## Which of the crystals that contain yttrium has the wanted band gap

Among 14 crystals that contain yttrium, we want one with a band gap of 2.63 eV, give or take 0.10 eV. The calculations use LDA in GPAW 26.7.0 and treat one candidate per run. Before these calculations, the structures had been relaxed with PBEsol.

Each candidate's mean atomic mass is known in advance. The values are:

```
candidate  structure  mean atomic mass (u)
YScGaN3         Imm2                  40.9
RbYTeO          Pmm2                  79.5
Y2In3Cd3       P-6m2                 107.4
YCoO3           R-3c                  39.2
Y2AlGaAs4         Cm                  71.8
NaYNi4Si2      P-6m2                  50.4
YPt5          P6/mmm                 177.4
YTaO4           Cmmm                  55.6
Y2GaInO6       P-6m2                  45.8
YSc2InN4        P2/m                  43.7
Y2ScAlO6          R3                  34.6
Y2Cd3Pb3       P-6m2                 142.1
Y3Sc2GaN6         Cm                  42.5
KYSn2O6       P4/mmm                  46.1
```

Among crystals that contain yttrium, a higher mean atomic mass has mostly gone with a smaller band gap in earlier results, and the search uses this to choose the next candidate.

First up is Y2Cd3Pb3, with a result of 0.00 eV. That is too low, so the next candidate has a lower mean atomic mass: YTaO4, with 55.6 u. It gives 2.63 eV. This is the crystal the search was looking for.